The question is which of 11 crystals that contain molybdenum has a Debye temperature of 637.23 K, within 10.00 K. The Debye temperature is calculated for one candidate at a time with PET-OMat-S in UPET. For reference, volume per atom is listed below for all candidates, taken from calculations made earlier.

| candidate | structure | volume per atom (Å³) |
|---|---|---|
| NbMoN2 | Pmm2 | 10.61 |
| NbMo2CN2 | P3m1 | 10.61 |
| FeCoPtMo | P4/mmm | 13.46 |
| Nb3AlPtMo3 | Pmm2 | 16.57 |
| Zr3CrMo4N8 | P3m1 | 10.79 |
| TaNbMo2C2 | P3m1 | 13.34 |
| VMoN2 | Pmm2 | 9.42 |
| NbMo2 | P4/mmm | 16.54 |
| IrMoO5 | Amm2 | 13.38 |
| VMoSi4 | Cmme | 13.25 |
| Ta2Mo8Si3Ge3 | C2 | 15.19 |

For crystals that contain molybdenum, earlier results indicate that the Debye temperature is mostly lower when the volume per atom is larger. This trend was applied when selecting candidates.

1. For FeCoPtMo, the first candidate, a Debye temperature of 369.13 K is calculated.
2. The value lies below the target, and a candidate with a smaller volume per atom is taken: VMoN2 (9.42 Å³), which gives 792.44 K.
3. The linear estimate from the last two results is a volume per atom of about 10.90 Å³. The remaining candidate nearest to that is Zr3CrMo4N8, at 10.79 Å³, and it gave 636.61 K.

Since the result lies within the tolerance of the target, the search among the crystals is ended here, after three runs.